Which of 10 crystals that contain aluminium has an elastic constant C12 of 137.4 GPa, within 5.0 GPa? To find out, the elastic constant C12 is calculated with MACE-MPA-0+D3(BJ) in MACE for one candidate at a time.

The following table gives the volume per atom for each candidate. All values come from earlier calculations.

```
candidate   structure  volume per atom (Å³)
AlInO3           R-3c                  10.0
Al2GaInN4       P-4m2                  11.8
InAlSb2         P-4m2                  31.6
AlIn3O6            R3                  11.7
LiAlCd2Te4      I-42m                  31.9
GaAlP2           P3m1                  20.3
AlN          wurtzite                  10.4
Al4SbAs2P        P3m1                  23.4
AlIn2AsP2        P3m1                  24.6
LaLuAl2O6      P4/mmm                  10.2
```

The search is guided by a trend seen in earlier results for crystals that contain aluminium, namely that those with a larger volume per atom mostly have a lower elastic constant C12.

1. Our first calculation is for AlInO3, and the result is 246.0 GPa.
2. Since the value is too high, we choose AlIn2AsP2, which has a larger volume per atom of 24.6 Å³. The calculation yields 54.8 GPa.
3. A linear estimate based on the last two points places the target at a volume per atom of roughly 18.3 Å³. We therefore calculate GaAlP2, whose volume per atom of 20.3 Å³ is closest, and obtain 72.0 GPa.
4. Since the value is too low, we choose Al2GaInN4, which has a smaller volume per atom of 11.8 Å³. The calculation yields 48.9 GPa.
5. Here the rule of thumb fails, since Al2GaInN4 lies further from the target than before. Other factors besides the volume per atom play a part, and the search continues. Since the value is too low, we choose AlN, which has a smaller volume per atom of 10.4 Å³. The calculation yields 139.7 GPa.

With this value inside the tolerance, the search is complete after five runs, and this crystal is the one sought.